Using UPET with PET-OMAD-S, we search for the pressure that brings the volume per atom of ZrTiO4 (R-3m) to 9.839 Å³ within 0.010 Å³. Calculations are available only at 0, 1.5, 3 and 6 GPa.

The first run, at 0 GPa, gives 9.957 Å³. The result so far is too high. Given that pressure lowers the volume per atom, 3 GPa is run next and yields 9.843 Å³. This satisfies the tolerance, and the search is complete after two runs.